The Fermi velocity is to be calculated, candidate by candidate, for 11 crystals that contain selenium until one matches 2.23 ×10⁵ m/s within 0.10 ×10⁵ m/s. All runs use PBEsol in SIESTA 5.4.2. These calculations start from structures relaxed with PBE. For all candidates, the mean atomic mass is available beforehand:

```
candidate  structure  mean atomic mass (u)
AlAuSeS          R3m                 83.75
CrSe       NiAs type                 65.48
V2SeS          P-6m2                 53.23
Nb2SeS         P-6m2                 74.21
Cd2TeSe         R-3m                107.85
Hg2SeS          R-3m                128.05
Ni2SeS         P-6m2                 57.10
MnNiTeSe        P3m1                 80.05
InAuSeS          R3m                105.71
Ti2SeS         P-6m2                 51.69
FeCuSeO         P3m1                 53.59
```

Prior data on crystals that contain selenium link a higher mean atomic mass with a higher Fermi velocity in most cases. This relation directs the search. The search begins with V2SeS. Its calculated Fermi velocity is 2.00 ×10⁵ m/s. This is too low, so a crystal with a higher mean atomic mass follows: Ni2SeS, with 57.10 u. It gives 3.42 ×10⁵ m/s. The value is too high. Next comes FeCuSeO, with a lower mean atomic mass of 53.59 u, giving 2.25 ×10⁵ m/s. This crystal meets the target of 2.23 ×10⁵ m/s within the tolerance, so the search stops here.